Goal: a surface energy of 0.77 J/m², within 0.05 J/m², among 8 films with (10-10) faces. Candidates are calculated singly with PET-OMat-S in UPET 0.3.1.

Before the search, the mean nearest-neighbour distance of each candidate is known from previous calculations, as listed below.

\begin{tabular}{lrrr}
\hline
candidate & crystal structure & film & mean nearest-neighbour distance (Å) \\
\hline
TiVC2(10-10) & R-3m & 5.2 Å & 1.939 \\
Zr6GeBi2(10-10) & P-62m & 13.2 Å & 2.855 \\
CoRh(10-10) & NiAs type & 4.5 Å & 2.469 \\
CuPt(10-10) & R-3m & 4.7 Å & 2.547 \\
Ca3Ag3SbAs2(10-10) & P-62m & 18.7 Å & 2.842 \\
SiC(10-10) & NiAs type & 4.9 Å & 1.964 \\
VMoN2(10-10) & P6\_3/mmc & 4.8 Å & 2.018 \\
ZrAlNi(10-10) & P-62m & 17.7 Å & 2.559 \\
\hline
\end{tabular}

The choice of candidate rests on a trend from earlier results for films with (10-10) faces. Those with a larger mean nearest-neighbour distance mostly show a lower surface energy.

Starting with SiC(10-10), the surface energy comes out as 2.37 J/m².

This is too high, so the next candidate has a larger mean nearest-neighbour distance: Ca3Ag3SbAs2(10-10), at 2.842 Å. It gives 0.80 J/m².

The match is within the tolerance, so the search over crystals is complete.